This page records a search for the biaxial strain in the (001) plane that brings the density of In2AsP (Cm) to 5.114 g/cm³ (tolerance 0.007 g/cm³), using GFN1-xTB in tblite. I have -0.8, 0, +0.8 and +1.6 % to choose from when setting up runs, and nothing in between.

I started at +0.8 %, which gives 5.067 g/cm³. The result so far is too low. Since stretching a crystal usually lowers its density, I moved to -0.8 %, which gives 5.155 g/cm³. The linear estimate from the last two points is about -0.05 %. I ran the closest available setting, 0 %, and got 5.110 g/cm³. This meets the target of 5.114 g/cm³ within the tolerance, and I stopped after three runs.